Search among crystals of space group P-6m2 that contain selenium for a prescribed density of states near the Fermi level

Calculations with vdW-DF in SIESTA were performed for one candidate at a time, to identify which of 10 crystals of space group P-6m2 that contain selenium has a density of states near the Fermi level of 0.965 states/eV per atom within 0.020 states/eV per atom. The structures used in these calculations had previously been relaxed with PBE+D3(BJ).

For all candidates, the mean atomic mass is already known and is given in the following table.

```
candidate   mean atomic mass (u)
ReWSe2S2                   98.69
YAsTe2Se2                  96.16
YTaTe2Se2                 113.83
TiMoTe2Se2                 92.83
TaWSe2S2                   97.81
NbWSe2S2                   83.13
TiReSe2S2                  76.02
VWSe2S2                    76.14
YNbTe2Se2                  99.16
ReSeS                      99.08
```

For crystals of space group P-6m2 that contain selenium, earlier results indicate that the density of states near the Fermi level tends to be higher when the mean atomic mass is higher. This was used to select the next candidate.

1. Starting with TiReSe2S2, the density of states near the Fermi level comes out as 0.685 states/eV per atom.
2. The value lies below the target. YAsTe2Se2, whose mean atomic mass is higher at 96.16 u, was calculated next and gives 0.635 states/eV per atom.
3. YAsTe2Se2 moved the result away from the target. The mean atomic mass thus does not fully govern the outcome, and the search was continued. Since the value falls short of the target, YNbTe2Se2 was taken next because of its higher mean atomic mass of 99.16 u. The result is 0.972 states/eV per atom.

With this result within the tolerance, the search is complete. It required three runs.